## MgZnSe2 (P-4m2): finding the biaxial strain in the (001) plane for a given mean nearest-neighbour distance

Task: determine the biaxial strain in the (001) plane for which the mean nearest-neighbour distance of MgZnSe2 (P-4m2) equals 2.4958 Å to within 0.0007 Å, using PBEsol calculations in Quantum ESPRESSO. Restrict the search to 0, +0.75, +1.5 and +2.25 %, since these are the only settings at which runs can be carried out.

Run 1 at +0.75 %: 2.4856 Å. At present the value is too low. It is known that stretching a crystal usually moves its atoms apart, so the search moves to +1.5 %. This gives 2.4905 Å. A straight line through the two latest results meets the target near +2.31 %, so the next run is at +2.25 %: 2.4954 Å. This falls within the tolerance, which ends the search.

The runs described above are collected in the following table, in the order they were performed.

```json
[
  {"strain (%)": 0.75, "mean nearest-neighbour distance (Å)": 2.4856},
  {"strain (%)": 1.5, "mean nearest-neighbour distance (Å)": 2.4905},
  {"strain (%)": 2.25, "mean nearest-neighbour distance (Å)": 2.4954}
]
```